Finding the strain along [0001] under uniaxial stress that gives WSe2 (P6_3/mmc) the right minimum direct gap

At what strain along [0001] under uniaxial stress does WSe2 (P6_3/mmc) arrive at a minimum direct gap of 1.49 eV, give or take 0.01 eV? The search below answers this with PBE+D3(BJ) calculations in GPAW. Because runs can only be performed at -4.5, -3, -1.5 and 0 %, the question comes down to choosing among these settings.

To begin with, a run at -1.5 % gives 1.53 eV. The result lies above the target. To find out which way to go, a second run is made at -4.5 %, and it gives 1.45 eV. A straight line through the last two runs reaches the target at about -3.0 %. The nearest available setting is -3 %, which gives 1.49 eV. With that, the target of 1.49 eV is met within the tolerance, and three runs turned out to be enough.